A search over biaxial strain in the (0001) plane for a chosen volume per atom of K5AgSe3 (P-62m)

This search concerned the biaxial strain in the (0001) plane needed for K5AgSe3 (P-62m) to reach a volume per atom of 36.3 Å³, within 0.1 Å³. The volume per atom was calculated with PBEsol, using VASP 6.6.1. The calculations were restricted to the settings -1.5, -0.75, 0, +0.75 and +1.5 %, and no other values were accessible.

At 0 %, the first run gave 35.7 Å³.
The value so far was too low. Since stretching a crystal usually gives it more volume, the next run used +1.5 %, which gave 36.8 Å³.
Drawing a straight line through the last two results placed the target near +0.82 %. The closest setting available was +0.75 %, and it gave 36.2 Å³.
This met the target: at +0.75 %, the result was 36.2 Å³.